The task is to find which of 15 crystals that contain gallium has a band gap of 0.807 eV, within 0.100 eV. The band gap is calculated for one candidate at a time with PBE+D3(BJ) in VASP. The calculations were performed on structures previously relaxed with PBEsol.

For all candidates the mean atomic mass is available in advance:

| candidate | structure | mean atomic mass (u) |
|---|---|---|
| AlGa2As3 | P-4m2 | 65.2 |
| Li3AlGa2SO5 | P1 | 24.9 |
| AlGaIn2As4 | Cm | 78.3 |
| AlGa4SbAs4 | I-4m2 | 72.7 |
| Ga13C2 | R-3m | 62.0 |
| GaCuSe2 | I-42d | 72.8 |
| GaAlN2 | R3m | 31.2 |
| GaIn3SbAs3 | Pmm2 | 95.1 |
| Li3AlGa2S5O | Cm | 30.3 |
| InGaZnO4 | R3m | 44.8 |
| GaInB6P4N4 | Cm | 26.8 |
| Ga4Sb3As | P-43m | 89.9 |
| Ga4AsP3 | Cm | 55.8 |
| AlGa2As3 | Imm2 | 65.2 |
| AlGa2Sb3 | P3m1 | 88.6 |

For crystals that contain gallium, earlier results indicate that a higher mean atomic mass mostly goes with a smaller band gap. The next candidate is chosen on this basis.

The first candidate is AlGaIn2As4. Its band gap comes out as 0.290 eV. Below target. Next is AlGa2As3 (P-4m2), with a lower mean atomic mass (65.2 u). Result: 0.822 eV. This is the required crystal. The search is complete after two runs.